Among 12 films that contain gallium, I looked for one with an electron affinity of 3.69 eV to within 0.04 eV. The calculations were done with PBE in VASP, one candidate at a time. From earlier calculations, the band gap of each candidate is already known. Here they are:

| candidate | crystal structure | film | band gap (eV) |
|---|---|---|---|
| GaAlAs2(100) | Pmn2_1 | 4.1 Å | 1.9 |
| AlGa5N6(10-10) | P31m | 14.4 Å | 1.9 |
| Ga3InSb4(11-20) | R3m | 8.9 Å | 0.6 |
| GaAlN2(11-20) | R3m | 6.3 Å | 1.9 |
| Al2Ga3P5(100) | I-4m2 | 5.8 Å | 0.5 |
| GaP(11-20) | – | 8 Å, P at the surface | 1.7 |
| GaIn2SbAs2(100) | Imm2 | 8.8 Å | 0.9 |
| AlGaInP3(11-20) | P3m1 | 8.0 Å | 1.4 |
| Ga4TeSe5(010) | – | 12 Å, Te at the surface | 1.2 |
| AlGa2SbP2(11-20) | P3m1 | 8.1 Å | 1.0 |
| Al2Ga2SbAs3(11-20) | R3m | 6.2 Å | 0.3 |
| Ga2AsN(11-20) | R3m | 5.5 Å | 0.3 |

What helps here is that, for films that contain gallium, earlier results show a larger band gap mostly going with a smaller electron affinity. I picked candidates on that basis. I started with GaP(11-20), which gave 3.80 eV. That is too high, so the next candidate has a larger band gap: GaAlAs2(100), with 1.9 eV. It gave 3.70 eV. That matches the target of 3.69 eV within the tolerance, so this is the crystal I was looking for. It took two runs to find it.